The task is to find, among 12 crystals that contain boron, a crystal with an effective hole mass of 0.770 mₑ, to within 0.060 mₑ. Each candidate is calculated separately with mBJ in VASP 6.6.1. All structures had been relaxed beforehand with r2SCAN.

Known values of the band gap from earlier calculations are given for all candidates in the table below.

| candidate | structure | band gap (eV) |
|---|---|---|
| Al3B2P5 | R3m | 1.71 |
| In3BN4 | Pm | 1.08 |
| InTlB2O6 | R-3 | 3.15 |
| Sc2Al3B3N8 | Pm | 3.13 |
| Al2GaB2As5 | Imm2 | 1.02 |
| LiBC | P6_3/mmc | 1.66 |
| NaLiB2C2 | P-6m2 | 2.00 |
| ScAl3B4N8 | Pm | 3.46 |
| MgCdB4H16 | Cmm2 | 6.80 |
| Sc2In2BN5 | R3m | 1.86 |
| Al2GaB3N6 | P3m1 | 4.60 |
| Ga5BN6 | R3 | 3.43 |

Earlier results for crystals that contain boron suggest a rule. Those with a larger band gap mostly show a larger effective hole mass, and this steers the choice. The first candidate is Al3B2P5. Its effective hole mass comes out as 0.411 mₑ. Since the value is below the target, the next choice is NaLiB2C2, whose band gap is larger at 2.00 eV. The result is 1.478 mₑ. We need a lower value and therefore a smaller band gap. The next candidate, Sc2In2BN5 (1.86 eV), yields 0.824 mₑ. With this result the target of 0.770 mₑ is met, and the search among the crystals is complete.